# Finding a crystal with a set formation energy among crystals that contain tungsten

Of 14 crystals that contain tungsten, we looked for one with a formation energy of -0.90 eV/atom to within 0.08 eV/atom, calculating the formation energy with PBEsol in the unnamed plane-wave code for one candidate at a time.

The mean nearest-neighbour distance of each candidate was known from earlier calculations:

| candidate | structure | mean nearest-neighbour distance (Å) |
|---|---|---|
| WMo | Cmmm | 2.72 |
| Ta2WN3 | P-6 | 2.06 |
| WO3 | R-3c | 1.90 |
| TiRuW2O8 | Cm | 1.93 |
| ZrW3Si8 | Cm | 2.51 |
| TaWMoP3 | Amm2 | 2.46 |
| Al5W | R32 | 2.71 |
| PtWMo2 | P4/mmm | 2.77 |
| HfRuWC | P-6m2 | 2.30 |
| HfTi2WSi4 | Pmm2 | 2.62 |
| CaWS4 | I4_1/a | 2.32 |
| CrW3O12 | Pmm2 | 1.77 |
| Ta3W2 | Fmmm | 2.74 |
| WSi | CsCl type | 2.62 |

The choice was guided by earlier results for crystals that contain tungsten: a larger mean nearest-neighbour distance mostly went with a higher formation energy. The first candidate was ZrW3Si8, with a formation energy of -0.21 eV/atom. To bring the value down, we picked HfRuWC, with a smaller mean nearest-neighbour distance of 2.30 Å, and obtained -0.29 eV/atom. This was too high, so the next candidate had a smaller mean nearest-neighbour distance: Ta2WN3, at 2.06 Å. It gave -0.92 eV/atom. With this result the crystal was identified, and the search was complete.